**Choosing the pressure that gives Ti2PdPtSi4 (Pm) a wanted density**

The task is to find the pressure that gives Ti2PdPtSi4 (Pm) a density of 7.563 g/cm³. The result may differ from the target by 0.020 g/cm³. Each run uses MACE-MPA-0 in MACE. The only settings that can be computed are 0, 2.5, 5, 7.5 and 10 GPa.

At 0 GPa, the first run gives 7.261 g/cm³.

The last value was too low. It is known that pressure raises the density. We therefore try 2.5 GPa. With this setting the result is 7.402 g/cm³.

A straight line through the last two runs reaches the target at about 5.4 GPa. The nearest available setting is 5 GPa. It gives 7.521 g/cm³.

The change was in the right direction. It was too small. A run further on, at 7.5 GPa, gives 7.628 g/cm³.

Between 5 GPa and 7.5 GPa the result passes the target of 7.563 g/cm³. Neither of these neighbouring settings lands within the tolerance. There is no further setting between them. The closest is 5 GPa, giving 7.521 g/cm³. Linear interpolation places the target at about 6.0 GPa.